This section looks for the share of Ga replaced by Al at which the mean nearest-neighbour distance of Ga5InN6 (Pm) comes to 1.9577 Å (to within 0.0070 Å). The calculations use PBE in VASP. Only the settings 0, 40, 60, 80 and 100 % are available for calculation.

The search starts at 60 %. The result there is 1.9339 Å. That is too low, and one run does not show which way to go, so a second run is made at 0 %. It gives 1.9778 Å.

A linear estimate from the last two runs puts the target at roughly 27 %. We therefore run at 40 %, the closest available setting, and obtain 1.9411 Å. The target of 1.9577 Å lies between the results for 0 % and 40 %, which are neighbouring settings, yet neither result falls within the tolerance. The closer of the two is 40 %, with 1.9411 Å. A straight line between the two results reaches the target at about 22 %.